# Tuning the mean nearest-neighbour distance of In3Se2S (single layer) through the share of Se replaced by Te

This search targets a mean nearest-neighbour distance of 2.6271 Å (within 0.0050 Å) for In3Se2S (single layer) by varying the share of Se replaced by Te. All runs use PET-OMAD-S in UPET. For this question I was limited to 0, 25, 50, 75 and 100 %.

I start at 75 % and obtain 2.6554 Å.

The value so far exceeds the target. To find the right direction, I make a second run at 50 % and find 2.6245 Å.

The result agrees with 2.6271 Å within the tolerance, which concluded the search. In total I made two runs.